The aim is to find the biaxial strain in the (11-20) plane at which the minimum direct gap of ZnS (P6_3mc) reaches 2.000 eV, within 0.010 eV. This is determined by a series of PBEsol calculations in VASP 6.6.1. Within this study, a crystal can be evaluated at -0.8, 0, +0.8 and +1.6 % only.

Starting at 0 %, one obtains 2.096 eV.

As the result exceeds the target and its dependence on the setting is not yet known, a second point is taken at +0.8 %, which gives 2.004 eV.

With this result inside the tolerance, the search is complete after two runs.